Finding the pressure that gives Al2Au (antifluorite) a target lattice parameter a

We want the lattice parameter a of Al2Au (antifluorite) to come to 6.0353 Å, give or take 0.0050 Å, and we look for the pressure that does this. Each run is a PBE calculation in ABINIT 10.8.3. Only 0, 1.5, 3 and 6 GPa can be chosen as settings for a run.

We start at 0 GPa and obtain 6.0597 Å. So far the result is too high. We know that pressure usually shortens the lattice parameters, and this tells us which side to move to. The next setting is 1.5 GPa, and it gives 6.0322 Å. Since this lies within the tolerance, we stop here. By interpolation, the setting for exactly 6.0353 Å is about 1.33 GPa.